We look for the pressure at which Zn3SeS2 (P6_3mc) has a minimum direct gap of 2.46 eV. A deviation of up to 0.02 eV is accepted. Each run is an r2SCAN calculation with GPAW. All calculations start from structures relaxed with PBEsol. The list of possible settings is fixed: 0, 2, 4, 6 and 8 GPa. Runs at other settings are not possible.

Starting point: 2 GPa. This gives 2.36 eV. The result lies below the target. A second run at 6 GPa should show the direction. It gives 2.54 eV.

The last two runs suggest, by a straight line, a setting of about 4.2 GPa. The closest we can use is 4 GPa. It gives 2.45 eV. At 4 GPa, the result of 2.45 eV is close enough to 2.46 eV. We stop here after three runs.